## Finding the biaxial strain in the (001) plane that gives GeSn (C2/m) a target density

At what biaxial strain in the (001) plane does GeSn (C2/m) reach a density of 6.573 g/cm³, to within 0.010 g/cm³? To find out, we run optB86b-vdW calculations in VASP at several settings. You can choose from 0, +0.75, +1.5 and +2.25 %. Other settings cannot be run.

Running at 0 % first, we obtain 6.764 g/cm³. So far the value is too high, and stretching a crystal usually lowers its density. That points to +1.5 % as the next setting, and it gives 6.631 g/cm³. A linear estimate from the last two runs suggests +2.15 %. The nearest setting on offer is +2.25 %, and it gives 6.574 g/cm³. The result falls within the tolerance, which completes the search.